Setting the band gap of B2SbAs (R3m) through control of strain along [0001] under uniaxial stress

Calculations with PBE+D3 in GPAW 26.7.0 serve to establish the strain along [0001] under uniaxial stress at which B2SbAs (R3m) attains a band gap of 0.57 eV, within 0.01 eV. Before these calculations, all structures were relaxed with PBEsol. The available runs are restricted to the settings -3, -1.5, 0, +1.5 and +3 %.

The initial run is made at 0 % and gives 0.70 eV.

The value is too high, but one run alone does not indicate the direction of change, so a second run follows at −3 %, giving 0.74 eV.

Since the last step increased the distance to the target, the setting is changed to +1.5 %, on the opposite side. The result is 0.64 eV.

From the last two runs, a linear estimate puts the target at approximately +4.7 %. The next run is therefore at +3 %, the nearest setting available, and gives 0.57 eV.

With this result the target of 0.57 eV is met within the tolerance, and the search ends.

All calculations are collected in the following table, in order of execution.

```
strain (%)  band gap (eV)
0                    0.70
−3                   0.74
1.5                  0.64
3                    0.57
```